The aim is to find, among 11 crystals that contain lead, one with a longitudinal speed of sound of 3.661 km/s (tolerance 0.100 km/s). Candidates are calculated one by one using MACE-MPA-0 in MACE.

The candidates and their volumes per atom, as obtained in earlier calculations, are as follows:

| candidate | structure | volume per atom (Å³) |
|---|---|---|
| GePb | zinc blende | 32.15 |
| ScNbPb2O6 | Amm2 | 14.54 |
| La8Sn5Pb | I-4 | 33.71 |
| BaZr2PbO6 | P4/mmm | 15.17 |
| Sr2TiPbO6 | P4/mmm | 14.00 |
| PbBiSbO6 | P312 | 16.09 |
| Ti3Co3Si2Pb | P-62m | 14.81 |
| Sr2RuPbO6 | P4/mmm | 14.25 |
| CaPbSe2 | R-3m | 28.52 |
| NaPb3 | Cu3Au type | 29.83 |
| SnPb6Se7 | I4/mmm | 29.86 |

Earlier work on crystals that contain lead suggests that their volumes per atom and longitudinal speeds of sound mostly move in opposite directions, a larger volume per atom going with a lower longitudinal speed of sound. That guided the selection here. BaZr2PbO6 is calculated first and gives 6.159 km/s. Too high. Moving to a larger volume per atom, the search takes SnPb6Se7, at 29.86 Å³, which returns 3.090 km/s. Draw a straight line through the last two results. It reaches the target near a volume per atom of 27.13 Å³. The closest remaining candidate is CaPbSe2 (28.52 Å³), and it gives 3.659 km/s. This crystal meets the target within the tolerance, and the search finished after three runs.